### Finding among crystals that contain beryllium a crystal with a given band gap

Which of 13 crystals that contain beryllium has a band gap of 1.32 eV, within 0.10 eV? The band gap is calculated for one candidate at a time with PBE in GPAW. The crystal structures used here were relaxed beforehand with PBEsol. The following table gives the mean atomic mass of every candidate, which is known in advance.

| candidate | mean atomic mass (u) |
|---|---|
| ZnBe2Cd3O6 (P1) | 43.05 |
| ZnBe2Cd3Se6 (P1) | 74.54 |
| ZnBe2Cd3S6 (P1) | 51.08 |
| LiBeCuIr (F-43m) | 67.93 |
| MnBe3Au3Hg (R3) | 109.18 |
| ZnBe3O4 (Pm) | 19.55 |
| BeHgS2 (R3m) | 68.43 |
| Zn2BeHgTe4 (I-42m) | 106.35 |
| BePbAs2 (R3m) | 91.51 |
| BeO (zinc blende) | 12.51 |
| Be3HgS4 (P-43m) | 44.48 |
| ZnBe2Cd3Te6 (P1) | 98.85 |
| BeGeTeC (I2_12_12_1) | 55.31 |

The choice of candidates is guided by earlier results for crystals that contain beryllium: there, a higher mean atomic mass mostly comes with a smaller band gap.

For the first candidate, BePbAs2, the calculation gives 0.00 eV. The last result falls short of the target, so ZnBe2Cd3Se6 is calculated next, with a lower mean atomic mass of 74.54 u. It gives 1.37 eV. With this result inside the tolerance, the crystal is identified, and the workflow stops after two runs.